### Screening crystals that contain silicon for a target minimum direct gap

Which of 12 crystals that contain silicon has a minimum direct gap of 3.84 eV, within 0.10 eV? This was determined by calculating the minimum direct gap of one candidate at a time in VASP with r2SCAN. The crystal structures had been relaxed beforehand with PBEsol, a different method from the one used here. The mean atomic mass is already known for every candidate and is listed below.

| candidate | structure | mean atomic mass (u) |
|---|---|---|
| Si3Sn | Pm | 51 |
| Si3CO8 | Cmmm | 19 |
| Si4SnC5 | I-4 | 29 |
| HfSiGe2O8 | C2/m | 40 |
| YNbSi2O8 | I-4 | 30 |
| ZrHfSi2S8 | I-4m2 | 49 |
| Sr4AlGa3Si4H4 | P3m1 | 44 |
| SiGeO4 | Cmmm | 27 |
| Mg2SiO4 | Pnma | 20 |
| SiGe | P-3m1 | 50 |
| MgSiN2 | R3m | 20 |
| Zr3Si3N8 | Pm | 34 |

Among crystals that contain silicon, minimum direct gap mostly falls as mean atomic mass rises according to earlier results. This trend was used to pick the next candidate. Mg2SiO4 was calculated first and gives 5.57 eV. To bring the result down, Zr3Si3N8 was tried, having a higher mean atomic mass of 34 u. It gives 2.32 eV. A straight line through the last two results puts the target at a mean atomic mass of about 27 u. Of the remaining candidates, SiGeO4 comes nearest (27 u), and it gives 3.84 eV. The search therefore stops here, since this is the crystal that was sought.